The aim was to find which of 10 crystals of space group P3m1 had an elastic constant C12 of 93 GPa, within 2 GPa. The elastic constant C12 was calculated with PBEsol in VASP, one candidate at a time.

The following table gives the volume per atom of the candidates, as found in earlier calculations.

```
candidate  volume per atom (Å³)
AlBP2                    15.785
In4Sb2AsP                30.624
Cd2HgTeS2                27.909
HfWSi                    17.379
Zn3HgSe4                 23.950
CdGeN2                   13.447
ZnSiAsP                  20.306
ZnSnAsP                  23.615
CaGaSnH                  19.569
ZnGeAsP                  21.200
```

Since earlier results for crystals of space group P3m1 had mostly paired a larger volume per atom with a lower elastic constant C12, this relation was used to pick the next candidate.

The search started with CaGaSnH, for which the result was 36 GPa. The result fell short of the target, and CdGeN2, whose volume per atom was 13.447 Å³, was chosen for its smaller volume per atom. It gave 93 GPa. With this result, the crystal that had been sought was found after two runs.